For TiIrO4 (Pmmm), the aim is a volume per atom of 10.983 Å³ within 0.010 Å³, reached by varying the strain along [010] under uniaxial stress. The runs use PBE in SIESTA. Calculations are available only at the settings -1, 0, +1 and +2 %.

A first calculation at 0 % yields 10.826 Å³. Physical reasoning fixes the next step. The present value is too low, and stretching a crystal usually gives it more volume, so the search continues with +2 %, giving 10.979 Å³. The result therefore matches the target of 10.983 Å³ within the tolerance, and no further runs are needed.